We seek the biaxial strain in the (10-10) plane at which Cu7Ag (P-6m2) has a strain normal to the plane of 0.78 %, within 0.20 %. The calculations use r2SCAN in VASP. Only the following settings can be computed: -1.5, -0.75, +0.75 and +1.5 %.

The search begins at -1.5 %. This gives 1.74 %.
The value so far is too high. We know that a crystal that is stretched in a plane usually gets thinner across it. The next setting is therefore +0.75 %. It gives -0.88 %.
A linear estimate puts the target at about -0.68 %. The closest setting we can use is -0.75 %. This yields 0.88 %.
The target of 0.78 % is met within the tolerance. The search stops here.

The runs are summarized in the following table. They appear in the order in which they were carried out.

| strain (%) | normal strain (%) |
|---|---|
| -1.5 | 1.74 |
| 0.75 | -0.88 |
| -0.75 | 0.88 |